The biaxial strain in the (010) plane at which the minimum direct gap of Na2CaSnO4 (C2/m) reaches 2.17 eV within 0.01 eV is sought. It is determined by PBEsol calculations with Quantum ESPRESSO. Calculations can be carried out only at -1.6, -0.8, 0, +0.8 and +1.6 %.

Starting at 0 %, the result is 2.08 eV. Since the result is too low and one run does not show the direction, +1.6 % is tried next. The result is 1.95 eV. A linear estimate from the last two runs puts the target near -1.11 %. At -0.8 %, the closest setting available, 2.15 eV is obtained. The direction was right, but the change was too small. At -1.6 %, further on, 2.21 eV is obtained. The search ends without a match. The results for -1.6 % and -0.8 %, which are adjacent settings, bracket 2.17 eV, yet both fall outside the tolerance. -0.8 % comes closest, at 2.15 eV. Linear interpolation places the target at roughly -1.07 %.